### A crystal with a chosen ionisation energy among films with (001) faces

Which of 8 films with (001) faces has an ionisation energy of 6.346 eV, within 0.080 eV? Runs with rev-vdW-DF2 in CP2K test one candidate at a time. These calculations start from structures relaxed with another method, PBE.

The candidates and their band gap, as known from earlier calculations, are as follows.

| candidate | crystal structure | film | band gap (eV) |
|---|---|---|---|
| ScN(001) | rock salt | 4.5 Å | 0.52 |
| RuP4(001) | P-1 | 11.7 Å | 0.23 |
| BaAgO2(001) | Cmcm | 4.4 Å | 0.23 |
| LaNbO4(001) | I4_1/a | 11.7 Å | 3.87 |
| MgTi2O5(001) | Cmcm | 15.2 Å | 2.11 |
| KSbSe2(001) | P2/c | 6.3 Å | 1.04 |
| SiGe(001) | Pnma | 10.3 Å, H-capped | 0.72 |
| Na3AsS4(001) | P-42_1c | 18.0 Å | 1.56 |

The choice uses a trend seen before in films with (001) faces. Crystals of this kind with a larger band gap mostly have a higher ionisation energy. First candidate: KSbSe2(001). Its ionisation energy comes out at 5.005 eV. This is too low. The next choice is MgTi2O5(001), whose band gap is larger, at 2.11 eV. It gives 6.401 eV. The result is within the tolerance. This crystal is the answer. The search took two runs.